Which of these 12 crystals of space group Amm2 that contain tin has a Young's modulus of 107.8 GPa, within 4.0 GPa? Each candidate is calculated in turn, with PET-OMAD-S in UPET.

From earlier calculations, the mean nearest-neighbour distance is known for every candidate. It is listed below.

```
candidate     mean nearest-neighbour distance (Å)
InAuSn                                       2.84
Ba2TiSnO6                                    2.12
Lu3In2Pt3Sn                                  2.81
Cu5AuSn2                                     2.63
GeSn4C3                                      2.25
Y2GaSn2Bi                                    3.01
Si7Sn                                        2.38
Zn3Pt3SiSn                                   2.56
CdCu2SnTeSe3                                 2.47
Y2GaSn2Sb                                    2.99
Ca2AgSn                                      3.06
Y2GaSn2As                                    2.93
```

Earlier results for crystals of space group Amm2 that contain tin show a trend. Those with a larger mean nearest-neighbour distance mostly have a lower Young's modulus. This guides the choice.

Start with Cu5AuSn2. Result: 87.2 GPa. Since the result is too low, the next candidate has a smaller mean nearest-neighbour distance. This is CdCu2SnTeSe3, with 2.47 Å. Its result: 50.6 GPa. CdCu2SnTeSe3 breaks the rule of thumb. Its result lies further from the target. Other factors besides the mean nearest-neighbour distance matter. The search continues. Since the result is too low, the next candidate has a smaller mean nearest-neighbour distance. This is Ba2TiSnO6, with 2.12 Å. Its result: 209.0 GPa. Draw a straight line through the last two results. The target falls at a mean nearest-neighbour distance of roughly 2.34 Å. Next: Si7Sn, with 2.38 Å. It gives 105.7 GPa. The result is within the tolerance. The search ends with this crystal.